The task is to find the pressure at which AlP (wurtzite) has a volume per atom of 21.5 Å³, give or take 0.1 Å³. We use GFN1-xTB in tblite 0.8.0 and try one setting after another. Only 0, 1, 2, 3 and 4 GPa are available as settings for the runs, and any answer must be chosen from among them.

The first run is made at 2 GPa and gives a value of 20.9 Å³. With a value that is too low, we can use what physics tells us to pick the next setting. In this case pressure lowers the volume per atom, which points toward 1 GPa, and that setting gives 21.2 Å³. If we draw a straight line through the two most recent results, it meets the target near 0.0 GPa. We therefore run at 0 GPa, the closest available setting, and get 21.5 Å³. The result lies within the tolerance, which means the search is finished. Reaching 21.5 Å³ took three runs.

The following table sums up each run discussed so far, starting with the earliest.

| pressure (GPa) | volume per atom (Å³) |
|---|---|
| 2 | 20.9 |
| 1 | 21.2 |
| 0 | 21.5 |